Target: a transverse strain of 0.85 % for As (R-3m), within 0.08 %. Setting varied: strain along [1-100] under uniaxial stress. Each run is calculated with PBE+D4 in CP2K. The workflow accepts -2.4, -1.2, +1.2 and +2.4 % as settings and no others.

At +2.4 %, the first run yields −0.76 %.
It is known that a crystal that is stretched in one direction usually shrinks across it. As the value so far is too low, −1.2 % is the appropriate next setting. It yields 0.41 %.
A straight line through the last two runs reaches the target at about −2.6 %. The nearest available setting is −2.4 %, which gives 0.81 %.
This value is close enough to the target, and the search stops here.